Finding a crystal with a chosen band gap among crystals of space group P1

I look for a band gap of 3.576 eV, within 0.100 eV, among 12 crystals of space group P1. Each candidate is calculated separately with HSE06 in VASP 6.6.1. Before computing the values, I relaxed the structures with PBE.

The mean atomic mass is known in advance for all candidates:

| candidate | mean atomic mass (u) |
|---|---|
| Al2GaIn3P6 | 54.50 |
| ZrHfTi2S8 | 51.83 |
| ZrTi3O8 | 30.23 |
| YScSiGeO7 | 31.51 |
| Li3SbTe4O12 | 42.25 |
| Al2Ga3InP6 | 46.98 |
| SiGeSn2O8 | 38.84 |
| ScAlGaInN4 | 39.06 |
| Li3NbTe4O12 | 40.81 |
| ZnAl2P2I2 | 62.16 |
| Ba2SeS3 | 74.97 |
| TiSiSnO6 | 32.30 |

Among crystals of space group P1, a higher mean atomic mass has mostly gone with a smaller band gap in earlier results. This guides my choice. First candidate: Ba2SeS3. Result: 2.119 eV. That is below the target. Next is ZnAl2P2I2, with a lower mean atomic mass of 62.16 u. Result: 1.577 eV. The result for ZnAl2P2I2 moved away from the target, against the rule of thumb. So the mean atomic mass is not all that counts. I continue. With the result below the target, Li3SbTe4O12 is calculated next, as its mean atomic mass of 42.25 u is lower. This yields 3.643 eV. Li3SbTe4O12 reaches 3.643 eV, close enough to 3.576 eV, after three runs.